# A scan over the biaxial strain in the (001) plane to reach a wanted minimum direct gap for Ba3ZrSn2O9 (Cmmm)

Our aim is a minimum direct gap of 2.22 eV for Ba3ZrSn2O9 (Cmmm), within 0.02 eV. The setting to vary is the biaxial strain in the (001) plane, and each run is a PBE calculation in VASP. Runs can be done at -2.25, -1.5, -0.75 and 0 %, but not at any setting in between or beyond.

The search begins at 0 %, with a result of 2.10 eV. The value from the first run, taken at one end of the settings, is too low. Settings on one side are all that is left to try. Next comes -1.5 %, giving 2.37 eV.

A straight line through the last two runs reaches the target at about -0.67 %. The nearest available setting is -0.75 %, which gives 2.23 eV. This lies within the tolerance, and we stop here after three runs.